At what pressure does the Fermi velocity of TaCrC2 (P-6m2) reach 3.620 ×10⁵ m/s, to within 0.010 ×10⁵ m/s? This is answered with a series of PBE calculations in GPAW. No intermediate settings are available, as runs are limited to 0, 5, 10 and 20 GPa.

The search begins with a run at 5 GPa. The result is 3.557 ×10⁵ m/s.

This is too low, and one run does not show which way to go, so a second run is made at 20 GPa. It gives 3.753 ×10⁵ m/s.

The last two runs, joined by a straight line, point to about 9.8 GPa. Running at the nearest available setting, 10 GPa, gives 3.625 ×10⁵ m/s.

This meets the target of 3.620 ×10⁵ m/s within the tolerance, which concludes the search.